A crystal with the wanted electron affinity among films that contain chlorine

The question was which of these 12 films that contain chlorine has an electron affinity of 4.41 eV, give or take 0.10 eV. I ran the candidates one by one with PBE in VASP. Earlier calculations give the band gap for each candidate:

```
candidate         crystal structure                     film  band gap (eV)
CuBiSCl2(100)                  Cmcm                    8.0 Å           0.94
BaSrCl2F2(110)                 Imma                    4.3 Å           5.52
Na3I2Cl(11-20)                P-3m1                    8.8 Å           3.39
Cs2TeCl6(111)                 Fm-3m                   18.7 Å           2.81
AgCl(001)                 rock salt                   14.0 Å           1.02
LaCl3(0001)                  P6_3/m                    8.8 Å           3.65
Cs2PtBr4Cl2(110)                  –   8 Å, Cl at the surface           1.76
La2Cl3F3(0001)                    –    9 Å, F at the surface           4.21
CsTlICl(110)                   P4mm                    7.0 Å           3.34
K2BrCl(110)                  P4/mmm                    9.8 Å           4.57
Na3Ag2Cl5(11-20)               R-3m                    6.1 Å           2.45
BaCaCl4(110)                      –  10 Å, Ca at the surface           4.38
```

For films that contain chlorine, earlier results show a clear trend. A larger band gap usually means a smaller electron affinity. So I picked candidates with that in mind.

I started with LaCl3(0001), which gave 3.57 eV. That is too low, so I picked a crystal with a smaller band gap: Na3Ag2Cl5(11-20), at 2.45 eV. It gave 2.87 eV. With Na3Ag2Cl5(11-20) the result moved the wrong way. So band gap isn't the only factor. I continued from there. Because the last value is too low, the next candidate should have a smaller band gap. CuBiSCl2(100), at 0.94 eV, is chosen and yields 4.39 eV. That matches 4.41 eV within the tolerance. This is the one. It took three runs.